# Screening crystals of three elements for a target Young's modulus

The task is to identify, among 14 crystals of three elements, a crystal whose Young's modulus equals 122.7 GPa within 10.0 GPa. Calculations are performed with GFN1-xTB in tblite for one candidate at a time. The following table lists the volume per atom of each candidate, as known from earlier calculations.

| candidate | volume per atom (Å³) |
|---|---|
| B2PN (Ima2) | 8.95 |
| Ga3In2P5 (C2) | 23.63 |
| Si9GeSn6 (R3m) | 26.05 |
| Al5GaP6 (P31m) | 21.60 |
| AlGa4As5 (Cm) | 23.59 |
| Al2AsP (Pmmn) | 16.80 |
| Al2AsP (P4/mmm) | 16.71 |
| SiGe4Sn (P3m1) | 25.12 |
| FeB3N4 (P-6m2) | 10.16 |
| Ru3PbO8 (Cmmm) | 11.57 |
| VW3S8 (Pmm2) | 16.52 |
| Si3GeC4 (P-43m) | 11.50 |
| Al5AsP4 (I-4) | 21.44 |
| ZrSi5N8 (R-3m) | 9.48 |

Earlier results for crystals of three elements show that those with a larger volume per atom mostly have a lower Young's modulus, and this guides the choice of the next candidate. The search starts with Al5GaP6, whose Young's modulus is calculated to be 94.1 GPa. To raise the value toward the target, a crystal with a smaller volume per atom is chosen next: Al5AsP4, at 21.44 Å³, which gives 93.4 GPa. Contrary to the guiding rule, Al5AsP4 moved the result away from the target, indicating that more than the volume per atom is involved. We continue with the remaining candidates. Because the last result is too low, we move to Al2AsP (Pmmn), whose volume per atom of 16.80 Å³ is smaller. The calculation yields 101.8 GPa. Since the result lies below the target, we turn to a crystal with a smaller volume per atom, namely VW3S8 at 16.52 Å³. It gives 74.5 GPa. The calculation for VW3S8 does not follow the rule of thumb and leaves the value further from the target. The volume per atom is therefore not the sole factor, and the search continues. To raise the value toward the target, a crystal with a smaller volume per atom is chosen next: Ru3PbO8, at 11.57 Å³, which gives 96.5 GPa. This is too low, so the next candidate should have a smaller volume per atom. We choose FeB3N4, whose volume per atom is 10.16 Å³, and obtain 120.5 GPa. The crystal therefore matches the target within the tolerance and is the one the search was looking for.